We look for the strain along [100] under uniaxial stress at which AlIn3N4 (Pm) has a mean nearest-neighbour distance of 2.0212 Å. A deviation of up to 0.0006 Å is accepted. Each run is an r2SCAN calculation with VASP. The list of possible settings is fixed: -2, -1, 0, +1 and +2 %. Runs at other settings are not possible.

Starting point: -2 %. This gives 2.0156 Å. The search stands at a value that is too low. It is known that stretching a crystal usually moves its atoms apart. Following that, the next setting is -1 %. It gives 2.0182 Å.

Drawing a straight line through the last two results gives about +0.2 %. The next run is at 0 %, the nearest option. The result is 2.0212 Å. The result falls within the tolerance. The search is done, with three runs in total.